We want to know at which biaxial strain in the (010) plane the in-plane stress of FeNiPdPt (Pmmm) reaches -3.47 GPa, within 0.30 GPa. We answer this with PET-OMat-S calculations in UPET 0.3.1. Runs are available at -1.5, -0.75, +0.75 and +1.5 % and at no other settings.

Starting at -0.75 %, we get a result of -1.73 GPa.

The value obtained so far is too high. Since more stretching needs more tensile stress, the next run uses -1.5 %, which gives -3.32 GPa.

This is within the tolerance, so the search is complete.